Screening crystals that contain oxygen for a target effective electron mass

Candidates come from a set of 11 crystals that contain oxygen, and PBEsol+D3 calculations in SIESTA give the effective electron mass of each in turn until one reaches 0.108 mₑ, within 0.020 mₑ. Before these calculations, we relax all crystal structures with PBE. From earlier calculations, the minimum direct gap of every candidate is already known:

```
candidate              minimum direct gap (eV)
Mg4Zn3O7 (R3m)                           2.260
CaCO3 (Pnma)                             4.579
Zn4SiGeO8 (I-4)                          2.306
MgAl4CdO8 (F-43m)                        3.428
MgZnGeO4 (I2_12_12_1)                    2.399
MgZn3Cd2O6 (C222)                        0.568
MgIn4CdO8 (F-43m)                        1.262
MgGa4CdO8 (F-43m)                        2.087
SnO2 (Pa-3)                              0.492
SrCO3 (Pnma)                             4.520
LiBiO3 (R-3c)                            0.456
```

The search draws on earlier results for crystals that contain oxygen, which show that a larger minimum direct gap mostly comes with a larger effective electron mass.

The first candidate is Zn4SiGeO8, with an effective electron mass of 0.281 mₑ.

The result lies above the target. We move to a smaller minimum direct gap and take MgIn4CdO8 (1.262 eV), which yields 0.179 mₑ.

From a straight line through the two latest points, the target lies at a minimum direct gap of about 0.535 eV. Among the rest, MgZn3Cd2O6 with 0.568 eV is closest. It returns 0.121 mₑ.

This crystal is the one the search looks for, so the search ends here.